MgSnTeS (P4/mmm): search over pressure for a target lattice parameter a

Target for MgSnTeS (P4/mmm): a lattice parameter a of 4.109 Å, within 0.002 Å. I change the pressure and calculate each setting with PBE in VASP 6.6.1. The settings open to me are 0, 0.5, 1, 1.5 and 2 GPa, and nothing else.

First setting tried: 0 GPa. Result: 4.135 Å. So far the result is too high. I know that pressure usually shortens the lattice parameters, so the next setting to try was 1 GPa. It gave 4.110 Å. This is within tolerance, so the search ends after two runs.